I wanted to find out which of 12 crystals of three elements had an elastic constant C13 of 116.75 GPa, within 5.00 GPa. The candidates were calculated one at a time with r2SCAN+rVV10 in the unnamed code.

The table below lists the mean nearest-neighbour distance of each candidate, taken from earlier calculations.

```
candidate  structure  mean nearest-neighbour distance (Å)
CaPb3I8        P-3m1                                 3.18
ScInO3           R-3                                 2.07
MgPbO3           R3c                                 2.06
MgCoO3           R-3                                 1.88
Ga2In3P5       I-4m2                                 2.44
Be3CoO4        I-42m                                 1.69
SiSnS4         P-4m2                                 2.29
CrMoS4         P-6m2                                 2.34
MgH2O2         P-3m1                                 1.19
MnGa2S4        P-3m1                                 2.28
GaCuSe2        P-4m2                                 2.40
SiPbS4         P-4m2                                 2.33
```

The choice was guided by earlier results for crystals of three elements, in which a larger mean nearest-neighbour distance was mostly found together with a lower elastic constant C13.

The first candidate was CrMoS4, with a calculated elastic constant C13 of 10.56 GPa.

The value was too low. The next candidate therefore had a smaller mean nearest-neighbour distance: Be3CoO4, with 1.69 Å, which gave 160.44 GPa.

A linear estimate from the last two results placed the target at a mean nearest-neighbour distance of about 1.88 Å. The nearest candidate left was MgCoO3 (1.88 Å), which gave 114.09 GPa.

The result was within the tolerance, so this crystal was the one looked for.